The share of Al replaced by Ga is sought at which AlH3 (Fd-3m) has a volume per atom of 12.00 Å³, to within 0.04 Å³. The volume per atom is calculated with PBEsol using VASP. Calculations are available only at the following settings: 0, 25, 50, 75 and 100 %.

Run 1 is made at 100 % and gives 12.18 Å³. The first run used the extreme setting at one end of the available range, and its value was already too high. Only settings on one side of it could therefore bring the value down, and the next run used 50 %, which gave 11.84 Å³.

From a straight line through the two latest runs, the target lies at about 74 %. The nearest setting available is 75 %. It gives 12.02 Å³. The deviation from the target is within the tolerance. The search therefore ends.